Using UPET with PET-OMat-S, candidates from 13 crystals of three elements are calculated one by one until one has a minimum optical phonon frequency of 88 cm⁻¹ within 5 cm⁻¹. Each candidate's bulk modulus, known from earlier calculations, is shown in the table.

| candidate | structure | bulk modulus (GPa) |
|---|---|---|
| MnCr2Fe | P4/mmm | 159 |
| GePb2C | P6_3mc | 46 |
| TaNbMo2 | Heusler | 217 |
| Li2InCu | Heusler | 41 |
| NbAlC2 | P4/mmm | 242 |
| Nb3Co2Mo | Fmm2 | 205 |
| ScInN2 | Cmmm | 179 |
| Mn2FePt | Pmmm | 169 |
| GaIn5N6 | Pm | 124 |
| Cr6InSi | Pm-3 | 182 |
| In2Ag3Au3 | P-6m2 | 89 |
| GdInN2 | R-3m | 139 |
| Mg5Se2S3 | Cm | 50 |

Earlier results for crystals of three elements show that those with a higher bulk modulus mostly have a higher minimum optical phonon frequency. This guides the choice. First up: Mg5Se2S3, with a minimum optical phonon frequency of 64 cm⁻¹. Below target, so the search moves to a higher bulk modulus: In2Ag3Au3 at 89 GPa gives 35 cm⁻¹. Against expectation, In2Ag3Au3 lands further from the target. Clearly bulk modulus alone does not decide, and the search continues. With the value too low, Mn2FePt is tried next for its higher bulk modulus of 169 GPa. Result: 135 cm⁻¹. From the last two results, a straight line points to a bulk modulus near 131 GPa. Running GaIn5N6, at 124 GPa, gives 73 cm⁻¹. Drawing a straight line through the last two points suggests a bulk modulus of roughly 135 GPa, so GdInN2 (139 GPa) is next. It gives 88 cm⁻¹. This crystal is the one sought, matching 88 cm⁻¹. The search ends after five runs.